Finding the biaxial strain in the (001) plane that gives SrCaC2O6 (Pmc2_1) a chosen volume per atom

The task is to find the biaxial strain in the (001) plane at which SrCaC2O6 (Pmc2_1) has a volume per atom of 13.026 Å³, within 0.020 Å³, using PBE in VASP. Calculations are available only at 0, +0.75, +1.5 and +2.25 %.

At 0 %, the first run gives 12.808 Å³. The value so far is too low. Since stretching a crystal usually gives it more volume, the next setting is +1.5 %, which gives 12.979 Å³. A straight line through the last two runs reaches the target at about +1.91 %. The nearest available setting, +2.25 %, gives 13.065 Å³. The neighbouring settings +1.5 % and +2.25 % bracket the target of 13.026 Å³, but neither result lies within the tolerance. The closest is +2.25 %, with 13.065 Å³. A straight line between the two results reaches the target at about +1.91 %.

The following table gives every run in the sequence in which it was carried out.

```
strain (%)  volume per atom (Å³)
0                         12.808
1.5                       12.979
2.25                      13.065
```